Among 10 crystals that contain germanium, we search for one with a Young's modulus of 295.2 GPa within 5.0 GPa, calculating each candidate separately with SevenNet-0 in SevenNet.

Earlier calculations give the following values of mean nearest-neighbour distance for the candidates.

```
candidate    structure  mean nearest-neighbour distance (Å)
TaCo6Ge6        P6/mmm                               2.4550
Ca6GeSnO2        Fm-3m                               2.5943
Hf3CoPd2Ge3       Amm2                               2.5652
Si3Ge4Pb          Amm2                               2.4767
Zn3In2GeO8          Cm                               1.9764
Si4Ge5Sn          Imm2                               2.4408
Ti2Co2SiGe      Pmn2_1                               2.4067
Cd2SiGeAs4         I-4                               2.4836
Si3Ge3N8            C2                               1.7716
MgGeO3            C2/m                               1.8183
```

For crystals that contain germanium, earlier results show that a larger mean nearest-neighbour distance mostly goes with a lower Young's modulus, and the choice of candidates followed this trend.

Starting with Cd2SiGeAs4, the calculated Young's modulus is 41.0 GPa. This is too low, so a crystal with a smaller mean nearest-neighbour distance is next: MgGeO3, whose mean nearest-neighbour distance is 1.8183 Å. It gives 160.9 GPa. The value lies below the target. The next candidate, Si3Ge3N8, has a smaller mean nearest-neighbour distance of 1.7716 Å and gives 292.2 GPa. The search stopped here, since this crystal gives the required value within the tolerance.